Using PBEsol in the unnamed code, I calculate the transverse speed of sound of 10 crystals of three elements one at a time until one reaches 4.11 km/s within 0.10 km/s. The mean nearest-neighbour distance of each candidate is known from earlier calculations and is listed below.

```
candidate  structure  mean nearest-neighbour distance (Å)
NbV2C           Cmcm                               2.2298
WMo3N4        P6_3mc                               2.1355
Al7Sb6As         R3m                               2.6184
Hg4Se3S           Cm                               2.6020
Mg4VO5          I4/m                               2.0962
In3NiAg         P3m1                               2.6879
Ga7As3P4          R3                               2.3754
TiCu2Ag        I-4m2                               2.6662
TaCrN         P4/nmm                               2.0723
HgCdTe2           Cm                               2.8118
```

The choice follows what earlier results show for crystals of three elements, namely that the transverse speed of sound tends to fall as the mean nearest-neighbour distance rises.

For HgCdTe2, the first candidate, the transverse speed of sound comes out as 1.42 km/s. The result is below the target. Next is NbV2C, with a smaller mean nearest-neighbour distance of 2.2298 Å, which gives 4.55 km/s. From the last two results, a linear estimate puts the target at a mean nearest-neighbour distance of about 2.3116 Å. Among the remaining crystals, Ga7As3P4 is closest with 2.3754 Å. It gives 3.22 km/s. No untried candidate has a mean nearest-neighbour distance in the window from 2.2298 Å to 2.3754 Å, which is where the results and the search rule point. I therefore end the search after three runs. The nearest value came from NbV2C: 4.55 km/s.